**Picking a crystal from crystals of four elements by its maximum zone-centre phonon frequency without LO shift**

Among 11 crystals of four elements, I wanted one with a maximum zone-centre phonon frequency without LO shift of 393.75 cm⁻¹, to within 20.00 cm⁻¹. The maximum zone-centre phonon frequency without LO shift was calculated with PET-MAD-S 1.6 in UPET 0.3.1 for one candidate at a time.

Earlier calculations already give the volume per atom for all candidates. Here they are:

```
candidate           volume per atom (Å³)
Ge2SnPb5C2 (R3m)                   25.95
TiAlRuW (F-43m)                    14.85
Zr4Mo2NO (P-3m1)                   16.11
ZnCdTeSe (R3m)                     28.66
Tl2CuAgTe4 (I-4)                   33.21
HfTiAsC (P3m1)                     14.56
GaInBSb3 (Imm2)                    26.68
NbV2Mo2C5 (I4/mmm)                 10.08
Mg3Zn3Se2S4 (P3m1)                 22.23
Hf2TiCN2 (Pm)                      11.26
YGa2InN4 (Pmmm)                    11.72
```

For crystals of four elements, earlier results point to a pattern: a larger volume per atom usually comes with a lower maximum zone-centre phonon frequency without LO shift. That is what I went by here.

For Zr4Mo2NO, the first one I calculated, the maximum zone-centre phonon frequency without LO shift is 448.41 cm⁻¹. That is too high, so next is a crystal with a larger volume per atom: Mg3Zn3Se2S4, with 22.23 Å³. It gives 406.85 cm⁻¹. That is close enough to 393.75 cm⁻¹, so the search ends with this crystal.